The minimum direct gap of W2MoO9 (Cmmm) as a function of biaxial strain in the (001) plane

Calculations with PBEsol in CP2K 2026.2 serve to find the biaxial strain in the (001) plane that brings the minimum direct gap of W2MoO9 (Cmmm) to 0.95 eV, to within 0.01 eV. Structural relaxation preceded these calculations and used PBE. Calculations are available only at -1, -0.5, 0, +0.5 and +1 %, so the answer must be chosen from these settings.

Starting at 0 % gives 0.99 eV. The result lies above the target, but one run cannot tell which way the setting should move. A run at +0.5 % gives 0.96 eV. With this result inside the tolerance, the search stops.